**Adjusting strain along [100] under uniaxial stress to reach a set minimum direct gap in TiGeO4 (Pmmm)**

For TiGeO4 (Pmmm), the strain along [100] under uniaxial stress was sought at which the minimum direct gap equalled 1.42 eV to within 0.01 eV. The runs used PBE in VASP 6.6.1. Only the settings -2, -1, 0, +1 and +2 % were available for the runs.

The first run, at 0 %, gave 1.30 eV.

The result was too low. With only one point, the direction was unknown, so -1 % was tried next, and it gave 1.36 eV.

A linear estimate from the last two runs put the target at about -2.0 %, so the next run was made at the nearest available setting, -2 %. It gave 1.42 eV.

This met the target: at -2 % the value was 1.42 eV, after three runs in total.

The runs are tabulated below in the order in which they were performed.

| strain (%) | minimum direct gap (eV) |
|---|---|
| 0 | 1.30 |
| -1 | 1.36 |
| -2 | 1.42 |